Target: a minimum direct gap of 3.2 eV, within 0.1 eV, among 8 crystals of three elements. Candidates are calculated sequentially with r2SCAN0 in VASP 6.6.1. The geometries used here were obtained from an earlier relaxation with PBEsol.

For all candidates, the mean atomic mass is available in advance:

| candidate | mean atomic mass (u) |
|---|---|
| CaSnO3 (cubic perovskite) | 41.4 |
| KCuO2 (Cmcm) | 33.7 |
| NaLi2Sb (Heusler) | 39.7 |
| LuNbO4 (P-4m2) | 55.3 |
| SrMg2Sb2 (P-3m1) | 76.0 |
| TiSnO4 (I4_1/amd) | 38.4 |
| Si2SnO6 (C2) | 30.1 |
| TiSnO3 (cubic perovskite) | 42.9 |

In earlier results for crystals of three elements, crystals whose mean atomic mass is higher mostly have a minimum direct gap that is smaller. This trend steers the search.

The first candidate is TiSnO4, with a calculated minimum direct gap of 5.6 eV. As the value exceeds the target, a crystal with a higher mean atomic mass is chosen next. This is SrMg2Sb2, at 76.0 u, and the result is 3.2 eV. The result for SrMg2Sb2, 3.2 eV, lies close enough to 3.2 eV, and the search ends after two runs.